We wish to identify which of 12 crystals of two elements comes within 0.2 eV of a band gap of 5.8 eV. Each candidate is calculated separately in VASP with AM05+U.

We start from earlier calculations, which provide the mean nearest-neighbour distance of each candidate. The following table summarizes them.

| candidate | structure | mean nearest-neighbour distance (Å) |
|---|---|---|
| Fe3O4 | Fd-3m | 1.93 |
| Gd2O3 | P-4m2 | 2.30 |
| TiO2 | P4_2/mnm | 1.97 |
| HfO2 | P3_121 | 1.94 |
| In2O3 | P-4m2 | 2.20 |
| ZnS | R3m | 2.31 |
| SiO2 | P3_121 | 1.62 |
| ZrO2 | P4_2/mnm | 2.10 |
| CuSe | P4_2/mmc | 2.39 |
| ZnSe | zinc blende | 2.42 |
| ZrO2 | P3_121 | 1.96 |
| GeO2 | P3_121 | 1.78 |

Earlier results for crystals of two elements show that those with a larger mean nearest-neighbour distance mostly have a smaller band gap. We use this trend to guide our choice. The first candidate is Gd2O3, with a calculated band gap of 1.5 eV. We are below the target, so we look for a smaller mean nearest-neighbour distance. The choice falls on SiO2, with 1.62 Å, which gives 5.8 eV. This crystal therefore meets the target of 5.8 eV, and the search is complete. It took two runs.